Finding the share of Te replaced by Se that gives MgTe (zinc blende) a chosen Young's modulus

I tried to determine the share of Te replaced by Se at which MgTe (zinc blende) reaches a Young's modulus of 33.2 GPa, allowing a deviation of 0.5 GPa. All runs were done with PBEsol in VASP. I could only run the calculations at 0, 25, 50, 75 and 100 %.

I began with a run at 50 %, which gave 35.5 GPa. With the value too high and only one point so far, I needed a second run to see the trend. At 100 % I got 40.9 GPa. I drew a straight line through my last two results, which crosses the target near 29 %. The nearest setting available was 25 %, giving 33.5 GPa. Because this result is within the tolerance of the target, I did not need any further runs.

The runs I made, listed in the same order as I did them, are shown in this table.

| share replaced (%) | Young's modulus (GPa) |
|---|---|
| 50 | 35.5 |
| 100 | 40.9 |
| 25 | 33.5 |